Crystals of space group R3: selection of a crystal with a given density

This search concerns 11 crystals of space group R3, of which one with a density within 0.10 g/cm³ of 7.03 g/cm³ is to be found. Each candidate is evaluated separately in VASP with RPBE.

Known values of the mean atomic mass for all candidates are given in the following table.

| candidate | mean atomic mass (u) |
|---|---|
| LaFe2BiO6 | 56 |
| Ni4Si3Ge | 49 |
| ScFe2BiO6 | 46 |
| Si6GeC | 32 |
| TiNi4Si3 | 46 |
| AlFe2BiO6 | 44 |
| Ni4PtSi3 | 64 |
| InFe2BiO6 | 53 |
| FeRuBi2O6 | 67 |
| Ni4Si3Sn | 55 |
| Ti2FeRuO6 | 35 |

Earlier results for crystals of space group R3 show that those with a higher mean atomic mass mostly have a higher density. This is used to guide the choice of candidates.

A first calculation for AlFe2BiO6 gave a density of 6.34 g/cm³.

As the last result is too low, Ni4Si3Ge, with a higher mean atomic mass (49 u), was calculated next and gave 6.64 g/cm³.

A linear estimate from the last two points places the target near a mean atomic mass of 56 u. The closest remaining candidate is LaFe2BiO6, at 56 u, which yielded 7.07 g/cm³.

This is within the tolerance of the target, so this crystal is the one sought, and the search was ended after three runs.